Here the question is which of 16 crystals that contain germanium gives a mean nearest-neighbour distance of 2.25 Å. A deviation of 0.03 Å is allowed. The mean nearest-neighbour distance is calculated candidate by candidate, using PBEsol in ABINIT. Each candidate comes with a known mean atomic mass. The values are listed here.

| candidate | structure | mean atomic mass (u) |
|---|---|---|
| GeTe | rock salt | 100.1 |
| Mg2TiGeO6 | R3 | 26.5 |
| GeSnPb7C7 | P3m1 | 107.9 |
| SiGe | P-6m2 | 50.4 |
| Ca3GeN | Pm-3m | 41.4 |
| V7GeSnC7 | P3m1 | 39.5 |
| Sc3Ge2Cl | P-3m1 | 52.6 |
| Ru4Si3Ge | R3 | 70.1 |
| Ca3Ga3Ge2SnH3 | R3 | 49.7 |
| Li2MoGeO6 | R-3 | 27.8 |
| SiGe2 | P3m1 | 57.8 |
| Na2GeTeO6 | R3 | 34.2 |
| KGaGeO4 | P6_3 | 35.1 |
| Li4GeO4 | Cmcm | 18.3 |
| MgTi2GeO6 | R3 | 28.9 |
| Cu2GeS3 | Imm2 | 49.3 |

The choice is guided by earlier results. In crystals that contain germanium, the mean atomic mass and the mean nearest-neighbour distance mostly rise together. A higher mean atomic mass points to a larger mean nearest-neighbour distance.

The first calculation is for GeSnPb7C7. It gives a mean nearest-neighbour distance of 2.31 Å.

Too high. The next candidate needs a lower mean atomic mass. That is GeTe, at 100.1 u. Its result is 2.95 Å.

GeTe shows the limits of the guide. Its result is further from the target. The mean atomic mass does not explain everything. The search goes on. Since the result lies above the target, the next candidate should have a lower mean atomic mass. The crystal Cu2GeS3, with 49.3 u, gives 2.24 Å.

This is the crystal we were looking for.